**A chosen band gap for AlAgTe2 (I-42d), reached by varying the biaxial strain in the (100) plane**

The aim is to find the biaxial strain in the (100) plane at which AlAgTe2 (I-42d) has a band gap of 1.13 eV, to within 0.01 eV. The runs use PBEsol in GPAW. Keep in mind that runs are restricted to -3, -1.5, 0, +1.5 and +3 %.

We start at 0 % and get 1.10 eV.

That falls short of the target. A second run at −1.5 % should show the direction, and it gives 1.13 eV.

That is within the tolerance, so the search stops here.